At which share of Mg replaced by Cd does the volume per atom of MgAg (CsCl type) hit 17.680 Å³, within 0.020 Å³? We find out by running PBEsol calculations in Quantum ESPRESSO. The settings available for runs are 0, 25, 50, 75 and 100 %, and only those.

The first run, at 25 %, gives 17.759 Å³. That is too high, and one run does not show which way to move, so the second run goes at 75 %. It gives 17.960 Å³. A straight line through the last two runs reaches the target at about 5 %. The nearest available setting is 0 %, which gives 17.666 Å³. That result is within the tolerance, which wraps up the search after three runs.